Among 8 crystals of two elements, the aim is one with an elastic constant C11 of 141.89 GPa, within 10.00 GPa. Candidates are calculated one after another with r2SCAN+SOC in the unnamed plane-wave code. Previous calculations provide the volume per atom for all candidates, as follows:

```
candidate            volume per atom (Å³)
LuIn3 (Cu3Au type)                   23.7
AlRu (CsCl type)                     13.3
TiRu (CsCl type)                     14.4
SnSe (rock salt)                     27.2
LaIn3 (Cu3Au type)                   27.1
SnS (rock salt)                      24.4
SnTe (rock salt)                     32.3
HfZn2 (cubic Laves)                  16.1
```

Among crystals of two elements, a larger volume per atom has mostly gone with a lower elastic constant C11 in earlier results. That guided the choice here.

First candidate: AlRu, giving 348.92 GPa. Too high. I moved to a larger volume per atom with SnS (24.4 Å³), which gives 144.15 GPa. This crystal is the one being sought, so the search ends after two runs.